The aim is to find the biaxial strain in the (0001) plane at which W4Se5S3 (P3m1) has an in-plane stress of -5.8 GPa, to within 0.5 GPa. I use PBE+D3(BJ) in VASP. The settings I can compute are limited to -2, -1, +1 and +2 %.

Run one, at +2 %: 4.9 GPa. The value so far is too high. Since more stretching needs more tensile stress, I moved to +1 %, which gives 2.6 GPa. From a straight line through the last two points, the target lies at roughly -2.7 %. I use -2 % and get -5.5 GPa. This meets the target within the tolerance, which ends the search after three runs.